ZrHf2S6 (single layer): setting the ionisation energy by share of S replaced by Se

For ZrHf2S6 (single layer), runs with PBEsol in Quantum ESPRESSO 7.5 search for the share of S replaced by Se that brings the ionisation energy to 5.783 eV, within 0.040 eV. Sampling is restricted to 0, 16.7, 58.3, 91.7 and 100 %, with nothing in between.

The search begins at 16.7 %, with a result of 6.171 eV. Since the value is too high and a single run cannot tell the direction, 0 % is tried next, giving 6.343 eV. From the last two results, a straight line suggests roughly 54.4 %. The nearest choice is 58.3 %, which gives 5.797 eV. The target of 5.783 eV is met within the tolerance, and the search is complete after three runs.